Density of Al2In2P3N (Pmm2) as a function of strain along [010] under uniaxial stress

The aim is to find the strain along [010] under uniaxial stress at which Al2In2P3N (Pmm2) has a density of 4.040 g/cm³, within 0.006 g/cm³. The density is calculated with r2SCAN+SOC in the unnamed plane-wave code. Calculations are available only at -3, -1.5, 0, +1.5 and +3 %.

The first run, at 0 %, gives 4.063 g/cm³. It is known that stretching a crystal usually lowers its density. With the value so far too high, the search moves to +3 %, which yields 4.012 g/cm³. A linear estimate from the last two runs places the target near +1.4 %. The closest setting that can be run is +1.5 %, and it gives 4.037 g/cm³. This meets the target of 4.040 g/cm³ within the tolerance, and no further runs are needed.